### Biaxial strain in the (001) plane needed for a chosen strain normal to the plane in KMnP (P4/nmm)

The aim here is to find the biaxial strain in the (001) plane at which KMnP (P4/nmm) has a strain normal to the plane of -1.115 %, to within 0.200 %. The runs were done with PET-OMat-S in UPET. Bear in mind that we can only look at -3, -1.5, +1.5 and +3 %, since those are the settings for which runs can be done here.

The first run, at -3 %, gives 2.564 %. The value so far is too high. Since a crystal that is stretched in a plane usually gets thinner across it, the next setting to try is +1.5 %, which gives -1.120 %. The search is finished: the result lies within the tolerance, reached in two runs. By interpolation between the runs, the value would equal -1.115 % at roughly +1.49 %.